This section asks one question. What biaxial strain in the (001) plane gives Si2SnO6 (C222) a strain normal to the plane of 2.85 %, within 0.30 %? Runs with CHGNet 0.3.0 in the chgnet package settle it. We can compute results at -2.4, -1.2, +1.2 and +2.4 %, and at no other setting.

At −2.4 %, the first run yields 3.39 %.

The current result is too high. Because a crystal that is stretched in a plane usually gets thinner across it, the search turned to −1.2 %, which gave 1.89 %. No setting meets the target of 2.85 %. It falls between the results for −2.4 % and −1.2 %, which are neighbours. Both miss the tolerance. −2.4 % comes closest, at 3.39 %. Linear interpolation places the target near −2.0 %.